A shear modulus of 12 GPa, within 3 GPa, is the target of this search among 12 crystals of three elements. For each candidate, the shear modulus is obtained from a separate MACE-MPA-0 calculation in MACE. Values of volume per atom from earlier calculations are given for each candidate in the following table.

| candidate | structure | volume per atom (Å³) |
|---|---|---|
| NiPd3Si4 | R3 | 13.5 |
| NbSi2C3 | Cmc2_1 | 11.7 |
| CrBiO3 | R32 | 13.4 |
| Al3CoAg | P3m1 | 15.5 |
| MnMoSi2 | P2_1 | 13.6 |
| BaHfS2 | R3m | 30.8 |
| Be4TeS7 | F-43m | 20.2 |
| PdPtS2 | Pmm2 | 19.2 |
| Co2RhW | P4/mmm | 12.7 |
| MgMn3F8 | Immm | 13.4 |
| Mg2SnO4 | spinel | 11.6 |
| TiNbSi4 | I4/mmm | 16.5 |

Earlier results for crystals of three elements show that those with a larger volume per atom mostly have a lower shear modulus. This is used to guide the choice of candidates.

As the first candidate, NbSi2C3 is calculated, and its shear modulus comes out as 86 GPa. The last result exceeds the target. A candidate with a larger volume per atom is therefore calculated: Be4TeS7 (20.2 Å³), which yields 23 GPa. A larger volume per atom is sought in the next candidate because the last result lies above the target. This leads to BaHfS2, with 30.8 Å³, which gives 7 GPa. The search was ended at this stage. According to the guiding rule and the values computed so far, a volume per atom between 20.2 Å³ and 30.8 Å³ would be required. None of the untried candidates has a volume per atom in that range. The closest value, 7 GPa, was obtained for BaHfS2.